Which of these 11 sheets that contain hafnium reaches an in-plane Young's modulus of 88.9 N/m, within 2.0 N/m? We find out by running MACE-MPA-0 in MACE on one candidate after another.

We start from known values. Earlier calculations give the following mean nearest-neighbour distances:

| candidate | mean nearest-neighbour distance (Å) |
|---|---|
| HfSe2 | 2.710 |
| HfSnTe2SeS | 2.719 |
| HfTiTe2SeS | 2.617 |
| HfS2 | 2.551 |
| HfNbTe2SeS | 2.650 |
| HfTeSe | 2.762 |
| HfTe2 | 2.906 |
| HfSnS4 | 2.571 |
| ZrHfTe2SeS | 2.701 |
| HfSeO | 2.321 |
| HfPtTe2SeS | 2.604 |

Earlier results give a guide for sheets that contain hafnium: when the mean nearest-neighbour distance is larger, the in-plane Young's modulus is mostly lower.

We begin with HfPtTe2SeS, which gives 25.6 N/m.

Below the target, so we choose HfSeO, whose mean nearest-neighbour distance of 2.321 Å is smaller, and obtain 89.2 N/m.

This is the crystal we were looking for, found after two runs.